**Finding the strain along [1-100] under uniaxial stress that sets the uniaxial stress of ZnCdO2 (P3m1)**

We look for the strain along [1-100] under uniaxial stress at which ZnCdO2 (P3m1) has a uniaxial stress of −0.84 GPa. A deviation of up to 0.08 GPa is accepted. Each run is a MACE-MPA-0 calculation with MACE. Runs can be done at -1, -0.5, +0.5 and +1 % and nowhere else. Any answer has to come from one of these settings.

Starting point: −0.5 %. This gives −0.40 GPa. The last result is too high. The relevant physics is that more stretching needs more tensile stress. −1 % lies on the side this suggests. Its result is −0.79 GPa. The result falls within the tolerance. The search is done, with two runs in total.